**Search among crystals of three elements for a given effective hole mass**

Among 11 crystals of three elements, the workflow seeks one with an effective hole mass within 0.05 mₑ of 1.02 mₑ, calculating the effective hole mass with rSCAN in VASP 6.6.1 for one candidate at a time.

The following minimum direct gaps come from earlier calculations on the candidates.

| candidate | structure | minimum direct gap (eV) |
|---|---|---|
| ScInO3 | C2/m | 3.610 |
| Ga3As2P | P3m1 | 1.248 |
| Al3As2P | P3m1 | 2.701 |
| Al2Si2O7 | Fd-3m | 5.176 |
| InBP2 | P-4m2 | 0.694 |
| TiSiC2 | R3m | 1.623 |
| GaAlSb2 | P-4m2 | 0.841 |
| MgCd4Se5 | I-4m2 | 1.330 |
| In3As2P | P3m1 | 0.300 |
| Sc2SeO2 | I4/mmm | 2.450 |
| HfSiC2 | P3m1 | 1.653 |

Among crystals of three elements, earlier results show that a larger minimum direct gap mostly goes with a larger effective hole mass. This guides the choice of candidates.

In3As2P comes first and gives 0.06 mₑ.

Next, with a larger minimum direct gap: HfSiC2 (1.653 eV), giving 1.04 mₑ.

The crystal therefore meets the target 1.02 mₑ, which completes the search.